Sought is the one among 8 crystals that contain tin whose effective hole mass equals 0.859 mₑ within 0.030 mₑ. Each candidate is calculated in turn with r2SCAN using VASP. Geometries come from an earlier relaxation with r2SCAN+rVV10.

Listed below is the minimum direct gap for each candidate, as found in earlier calculations.

| candidate | structure | minimum direct gap (eV) |
|---|---|---|
| Ge5Sn3Se8 | P1 | 1.1 |
| Ge2Sn2Se3S | Pm | 1.0 |
| MgSnS2 | P4/nmm | 1.2 |
| CdSn5S6 | Pm | 0.9 |
| MgSnO2 | P4/nmm | 2.3 |
| SnBiSbTe4 | C2/m | 0.6 |
| GeSnSb4Te8 | C2/m | 0.4 |
| GeSnS3 | P2_1/c | 1.9 |

Earlier results for crystals that contain tin show that those with a larger minimum direct gap mostly also have a larger effective hole mass. This guides the choice of candidates.

A first calculation, for GeSnSb4Te8, yields an effective hole mass of 0.083 mₑ. The next candidate, GeSnS3, has a larger minimum direct gap (1.9 eV), as the last result was too low. It gives 0.700 mₑ. Next is MgSnO2, with a minimum direct gap of 2.3 eV, closest among the remaining candidates to the estimate of 2.3 eV from a straight line through the last two results. It gives 1.007 mₑ. No untried candidate has a minimum direct gap between 1.9 eV and 2.3 eV, which is where the results and the search rule place the wanted crystal. The search therefore stops here. Of the crystals computed, MgSnO2 came closest, with 1.007 mₑ.